**Matching a chosen band gap within a set of crystals that contain tellurium**

The question here is which of 14 crystals that contain tellurium has a band gap of 0.518 eV, within 0.050 eV. We calculate the band gap one candidate at a time, with PBEsol in ABINIT. Each candidate's mean atomic mass is available from the outset and is listed below.

| candidate | structure | mean atomic mass (u) |
|---|---|---|
| ZnAu2GeTe4 | I-4 | 130 |
| Ga4Te3Se3 | C2 | 90 |
| Sc2GeTe4 | Fmmm | 96 |
| GeBiSbTe4 | R3m | 131 |
| ZnTe | P6_222 | 96 |
| SnPbTeSe | P2_1/m | 133 |
| In2TeSe | P4/mmm | 109 |
| CdHg2SnTe2S2 | P4/mmm | 119 |
| Ca6TeCN2 | P4/mmm | 41 |
| Cs2K3CuTeO2 | P-4m2 | 67 |
| Zn5Te4Se | I-4 | 92 |
| Mg4TeO7 | F-43m | 28 |
| ZnTe | wurtzite | 96 |
| Mg2TeSe | P3m1 | 64 |

For crystals that contain tellurium, earlier calculations suggest that as mean atomic mass rises, band gap tends to fall. The choice of the next candidate follows this trend.

Our first calculation is for Sc2GeTe4, with a result of 0.000 eV. Below target. Going to a lower mean atomic mass, we calculate Cs2K3CuTeO2 (67 u) and get 0.809 eV. Too high, so we pick a candidate with a higher mean atomic mass. Ga4Te3Se3 has 90 u and gives 0.520 eV. This is the crystal we were looking for, and the search ends here.